We want to find, among 14 crystals that contain arsenic, one with a band gap of 2.0 eV (within 0.1 eV). Each candidate is calculated in turn using TASK in GPAW 26.7.0. All structures used here come from an earlier relaxation with HSE06.

For each candidate, the known mean atomic mass is given in the following table.

| candidate | mean atomic mass (u) |
|---|---|
| MgGa2SiAs4 (I-4) | 61.44 |
| ZnSiAs2 (I-42d) | 60.83 |
| MgGa2SiAs4 (Aem2) | 61.44 |
| AlInAs2 (P3m1) | 72.91 |
| AgAsSe2 (R3m) | 85.18 |
| ZnSiSbAs (Pc) | 72.54 |
| ZnSiSbAs (C2) | 72.54 |
| KMg4As2P (P4/mmm) | 39.64 |
| MgGa2SiAs4 (Ama2) | 61.44 |
| ZnSnAs2 (I-42d) | 83.48 |
| NaAsSe2 (R3m) | 63.96 |
| MgGa2SiAs4 (I-42m) | 61.44 |
| LuScAs2O8 (I-4m2) | 41.48 |
| Ba2TaAsO6 (Fm-3m) | 62.65 |

Earlier results show that, for crystals that contain arsenic, those with a higher mean atomic mass mostly have a smaller band gap. The choice of candidates follows this. First up is ZnSnAs2, and its band gap is 0.8 eV. That is too low, so the next candidate should have a lower mean atomic mass: ZnSiSbAs (Pc), with 72.54 u. It gives 1.5 eV. A linear estimate based on the last two results points to a mean atomic mass of around 64.73 u. I took NaAsSe2, whose mean atomic mass of 63.96 u is closest, and got 1.2 eV. The rule of thumb fails for NaAsSe2, whose result is further off. The mean atomic mass is only part of the picture, so the search continues. Since the result is too low, I moved to a crystal with a lower mean atomic mass, namely ZnSiAs2 (60.83 u), which gives 2.0 eV. With this result the crystal counts as a match for 2.0 eV, and no further candidates need to be checked.